### Crystals of space group Im-3m: looking for a chosen volume per atom

Among 11 crystals of space group Im-3m I want to find one with a volume per atom of 20.8 Å³, within 0.2 Å³. The volume per atom is computed with PBE+U in VASP for one candidate after another. Each candidate comes with a known mean atomic mass, given in this table.

```
candidate    mean atomic mass (u)
Eu3Al2Co6                      78
K4Mn3ZnF12                     31
Eu3Al2Ni6                      78
Na4Mn3ZnF12                    28
Eu3Pd6Ge2                     113
Rb4Mn3ZnF12                    40
Eu3Ga2Ni6                      86
Gd4Ni6IrSi6                    79
Mn3AsF12                       29
Eu4Rh7As6                     105
Sr4V3RuO12                     40
```

Earlier results for crystals of space group Im-3m show that those with a higher mean atomic mass mostly have a larger volume per atom. I use this to guide my choice.

1. For K4Mn3ZnF12, the first candidate, I find 15.1 Å³.
2. Since the value lies below the target, I choose a crystal with a higher mean atomic mass. This is Eu3Pd6Ge2 (113 u), which gives 20.9 Å³.

The result for Eu3Pd6Ge2 is 20.9 Å³, which meets the target of 20.8 Å³ after two runs.